The question is at which biaxial strain in the (001) plane the density of AlGaSe3 (C2/m) comes to 4.88 g/cm³, within 0.01 g/cm³. It was answered by calculations with PBE using VASP. Calculations can be performed only at the following settings: -1, 0, +1 and +2 %.

At 0 %, the first calculation yielded 4.81 g/cm³.

Because stretching a crystal usually lowers its density, a value that is too low indicates on which side the next setting should lie. Accordingly, −1 % was tried, with a result of 4.88 g/cm³. This lies within the tolerance, and the search was ended after two runs.